**Searching crystals that contain calcium for a wanted minimum direct gap**

Which of 8 crystals that contain calcium has a minimum direct gap of 3.20 eV, within 0.03 eV? I calculated the minimum direct gap for one candidate at a time, using HLE17 in VASP 6.6.1. The structures used here were relaxed beforehand with r2SCAN.

The candidates and their known mean atomic masses are as follows.

\begin{tabular}{lrr}
\hline
candidate & structure & mean atomic mass (u) \\
\hline
CaCN2 & P6\_3/mmc & 20 \\
Ca2MgSe3 & P-3m1 & 57 \\
Sr2CaTe3 & P-3m1 & 100 \\
Sr2CaS3 & P-3m1 & 52 \\
Ca2MgS3 & P-3m1 & 33 \\
Ca2MgTe3 & P-3m1 & 81 \\
Sr2CaSe3 & P-3m1 & 75 \\
Ca6GeO8 & Fm-3m & 29 \\
\hline
\end{tabular}

Among crystals that contain calcium, a higher mean atomic mass has mostly gone with a smaller minimum direct gap in earlier results. That guided the choice here. I started with Sr2CaSe3. Its minimum direct gap comes out as 3.65 eV. Too high. I moved to a higher mean atomic mass with Sr2CaTe3 (100 u), which gives 3.21 eV. This is the crystal in question. The search is finished after two runs.